# Finding the biaxial strain in the (100) plane that gives Sr4LiMg (I422) a set volume per atom

Which biaxial strain in the (100) plane gives Sr4LiMg (I422) a volume per atom of 42.10 Å³, within 0.07 Å³? Each run is a PBEsol calculation in VASP 6.6.1. The available settings are -1.5, 0, +1.5 and +3 %, and no runs can be made at other values.

First run at 0 %: 42.60 Å³.

The value so far is too high. Since stretching a crystal usually gives it more volume, the next setting is -1.5 %, which gives 42.13 Å³.

That is near enough to 42.10 Å³, so the search ends after two runs.